**Setting the band gap of Si3N4 (P31c) by means of the shear strain between [11-20] and [0001]**

The question here is at which shear strain between [11-20] and [0001] the band gap of Si3N4 (P31c) reaches 4.646 eV, within 0.004 eV. I answered it with PBE calculations in Quantum ESPRESSO. I could run the calculations only at the following settings: 0, +1.5, +3 and +4.5 %.

I began at 0 %, which gave 4.665 eV.

Since the first result, taken at the outermost setting, was too high, only one direction was left to explore. The next run used +1.5 % and returned 4.646 eV. With this value inside the tolerance, I ended the search, having made two runs.